Choice of the share of Mg replaced by Cu for a prescribed density of states near the Fermi level of MgO (rock salt)

Calculations with PBEsol (SIESTA 5.4.2) are used to find the share of Mg replaced by Cu that brings the density of states near the Fermi level of MgO (rock salt) to 0.331 states/eV per atom, within 0.030 states/eV per atom. Calculations are available only at the following settings: 25, 50, 75 and 100 %.

An initial run at 100 % gives 0.710 states/eV per atom. With the first result, obtained at the end of the range, exceeding the target, the remaining candidates all lie on one side. 75 % follows and yields 0.522 states/eV per atom. The linear estimate is 50 %. The nearest setting, 50 %, is calculated next and gives 0.342 states/eV per atom. As this is within tolerance of the target value, no further runs are needed.

The table below lists every run in the sequence in which it was carried out.

```
share replaced (%)  DOS within 0.4 eV of the Fermi level (states/eV per atom)
100                                                                     0.710
75                                                                      0.522
50                                                                      0.342
```